Calculations with PET-OMAD-S, done in UPET, are used to find the strain along [100] under uniaxial stress at which the volume per atom of Si5Sn2C (Cmm2) comes to 20.03 Å³, within a tolerance of 0.01 Å³. For reference, the available settings are -3, -2, -1 and 0 %, and no others.

We begin at 0 %, which gives 20.19 Å³. A value that is too high calls for a change of setting, and stretching a crystal usually gives it more volume. The next choice is -2 %, with a result of 20.03 Å³. The value is now close enough to 20.03 Å³, and the search ends after two runs.